## Searching among crystals of two elements for a target Debye temperature

Which of the 14 crystals of two elements reaches a Debye temperature of 282 K, within 10 K? The candidates are calculated in turn with PBEsol, using VASP 6.6.1.

The table below lists the volume per atom of every candidate, taken from earlier calculations.

| candidate | structure | volume per atom (Å³) |
|---|---|---|
| CoTe | NiAs type | 16.7 |
| WMo | CsCl type | 15.5 |
| YAu2 | I4/mmm | 20.2 |
| HfZn3 | Fm-3m | 15.4 |
| CdS | zinc blende | 24.8 |
| HfV | CsCl type | 17.3 |
| SrPb | Cmcm | 35.4 |
| ZnTe | P6_222 | 25.1 |
| Au3Rh | Cu3Au type | 16.1 |
| Ga2S3 | Cc | 21.2 |
| Rb3Sb | P6_3/mmc | 47.6 |
| Al5Cu | I4/mcm | 16.1 |
| Zn3Pd | P-6m2 | 14.2 |
| TiPd | P4/mmm | 14.9 |

For crystals of two elements, earlier results indicate that a larger volume per atom mostly goes with a lower Debye temperature, and the choice of candidates is guided by this. We begin with Au3Rh, which gives 180 K. The value is below the target, which points to a smaller volume per atom. Accordingly, Zn3Pd (volume per atom 14.2 Å³) is calculated and gives 289 K. Since this is within the tolerance, this crystal is the one that was looked for.